Here we have 8 hydrogen interstitials in crystals that contain palladium, and we want the one whose defect formation energy is −0.258 eV, within 0.040 eV. We'll compute defect formation energy candidate by candidate with PBEsol in VASP 6.6.1. Earlier calculations give us the maximum shift of a host atom for each candidate, listed here:

| candidate | crystal structure | defect | max. shift of a host atom (Å) |
|---|---|---|---|
| PdBi | NiAs type | H interstitial, cell of 33 atoms | 0.172 |
| PdTe2 | CdI2 type | H interstitial, cell of 28 atoms | 0.350 |
| PdO | P4_2/mmc | H interstitial, cell of 33 atoms | 0.110 |
| SrPd2 | cubic Laves | H interstitial, cell of 25 atoms | 0.088 |
| Pd | P6_3/mmc | H interstitial, cell of 37 atoms | 0.027 |
| SrPd2Ge2 | I4/mmm | H interstitial, cell of 26 atoms | 0.101 |
| PdPt3Si4 | Pm | H interstitial, cell of 33 atoms | 0.172 |
| Pd2Si | P-62m | H interstitial, cell of 28 atoms | 0.201 |

So to pick the next candidate, we lean on what earlier results show for hydrogen interstitials in crystals that contain palladium: those with a larger maximum shift of a host atom mostly have a higher defect formation energy.

The first candidate is the H interstitial in PdBi, which gives 0.521 eV. Since the result is above the target, we pick the H interstitial in Pd with its smaller maximum shift of a host atom of 0.027 Å. That gives −0.280 eV. So this is the crystal we were looking for.